PET-OMat-S calculations in UPET 0.3.1, one candidate at a time, are used to find which of 15 crystals of space group Imm2 has a maximum zone-centre phonon frequency without LO shift of 570.7 cm⁻¹ to within 20.0 cm⁻¹.

Known mean nearest-neighbour distances of the candidates, from earlier calculations:

| candidate | mean nearest-neighbour distance (Å) |
|---|---|
| Al2In3Sb3N2 | 2.376 |
| ZrHfTi3N5 | 2.159 |
| VNiPt | 2.599 |
| VZn2Ge2 | 2.468 |
| TaNbV2O8 | 1.990 |
| Ga5Sb4N | 2.412 |
| Si5GeC4 | 1.953 |
| MgHg2Te3 | 2.842 |
| Ge2Sn3C | 2.287 |
| HfTiMoN3 | 2.147 |
| CoNiPt | 2.566 |
| Al3AsPN | 2.198 |
| CoCuAg | 2.587 |
| Ca2MgHgPd | 2.938 |
| V4Ni4N | 2.038 |

For crystals of space group Imm2, earlier results link mean nearest-neighbour distance and maximum zone-centre phonon frequency without LO shift: where the mean nearest-neighbour distance is larger, the maximum zone-centre phonon frequency without LO shift is mostly lower. This sets the order of the search.

The first candidate is Ca2MgHgPd. Its maximum zone-centre phonon frequency without LO shift comes out as 240.9 cm⁻¹. Too low. VZn2Ge2, whose mean nearest-neighbour distance is 2.468 Å, is smaller in mean nearest-neighbour distance and gives 271.1 cm⁻¹. Below target. Next is V4Ni4N, with a smaller mean nearest-neighbour distance of 2.038 Å: 617.2 cm⁻¹. A linear estimate puts the target at a mean nearest-neighbour distance of about 2.096 Å. HfTiMoN3 comes nearest with 2.147 Å and yields 618.8 cm⁻¹. The rule of thumb fails for HfTiMoN3: its result moved away from the target. So mean nearest-neighbour distance is not the only factor. The search goes on. To bring the value down, Al3AsPN is chosen for its larger mean nearest-neighbour distance (2.198 Å). Result: 503.0 cm⁻¹. Too low, so a crystal with a smaller mean nearest-neighbour distance is next: ZrHfTi3N5 (mean nearest-neighbour distance 2.159 Å). It gives 565.8 cm⁻¹. This crystal meets the target within the tolerance. The search stops here.